### Matching a target elastic constant C11 within a set of crystals with the spinel structure

Here the search is over 15 crystals with the spinel structure for an elastic constant C11 of 202.0 GPa, allowing 7.0 GPa. The calculations are done one at a time with PET-OMat-S in UPET. The mean nearest-neighbour distance values below come from earlier calculations, one for each candidate.

| candidate | mean nearest-neighbour distance (Å) |
|---|---|
| Ni2AgTe4 | 2.629 |
| ZnCr2Te4 | 2.702 |
| Cr2CdSe4 | 2.571 |
| ZnIn2S4 | 2.472 |
| CaAl2S4 | 2.499 |
| Sc2FeSe4 | 2.531 |
| AlRu2O4 | 1.898 |
| Al2NiO4 | 1.938 |
| Ga2FeO4 | 2.030 |
| CdAl2O4 | 1.986 |
| In2NiS4 | 2.377 |
| Ag2WO4 | 2.026 |
| Co2NiTe4 | 2.491 |
| Pt2SiO4 | 1.854 |
| In2NiO4 | 2.101 |

Earlier results show that, for crystals with the spinel structure, those with a larger mean nearest-neighbour distance mostly have a lower elastic constant C11. The choice of candidates follows this.

1. For the first calculation I took In2NiO4. The result is 145.1 GPa.
2. The value is below the target. A crystal with a smaller mean nearest-neighbour distance is needed, so I took AlRu2O4 (mean nearest-neighbour distance of 1.898 Å), and it gives 333.9 GPa.
3. Fitting a straight line to the last two results suggests a mean nearest-neighbour distance of about 2.040 Å. Among the remaining candidates, Ga2FeO4 (2.030 Å) is nearest, and it gives 206.4 GPa.

This crystal matches the target within tolerance, which ends the search.